**Band gap of Al3GaIn2N6 (P31m) as a function of strain along [0001] under uniaxial stress**

This search determines the strain along [0001] under uniaxial stress that brings the band gap of Al3GaIn2N6 (P31m) to 1.51 eV (tolerance 0.02 eV). Each run is a PBE calculation in VASP 6.6.1. Runs are available only at -2.4, -1.2, 0, +1.2 and +2.4 %.

Run 1 at 0 %: 1.42 eV. Below target. A second point at -2.4 % is needed to see the direction and gives 1.59 eV.

A linear estimate from the last two runs puts the target near -1.3 %. The closest setting available is -1.2 %, and it yields 1.51 eV. The result matches the target of 1.51 eV within the tolerance, so the search stops after three runs.